### Finding a crystal with a chosen Fermi velocity among crystals of space group P4/nmm

The task is to find a crystal among 9 crystals of space group P4/nmm whose Fermi velocity is 3.97 ×10⁵ m/s. A deviation of 0.06 ×10⁵ m/s is allowed. We calculate one candidate after another with PBE in SIESTA 5.4.2. The crystal structures were relaxed beforehand with PBEsol.

The mean atomic mass is already known for each candidate. The table lists it.

| candidate | mean atomic mass (u) |
|---|---|
| ZrAg | 99.55 |
| TiAg | 77.87 |
| TiCu | 55.71 |
| ZrCd | 101.82 |
| TiAl | 37.42 |
| TiRu | 74.47 |
| CoAg | 83.40 |
| TiCo | 53.40 |
| ZrCu | 77.39 |

Earlier results for crystals of space group P4/nmm show a trend. Those with a higher mean atomic mass mostly have a higher Fermi velocity. We use this to choose the next candidate.

We begin with TiAl, which gives 3.32 ×10⁵ m/s.

This is too low. So we pick a crystal with a higher mean atomic mass: TiCu, with 55.71 u. It gives 3.93 ×10⁵ m/s.

The result is close enough to the target. This crystal is the answer.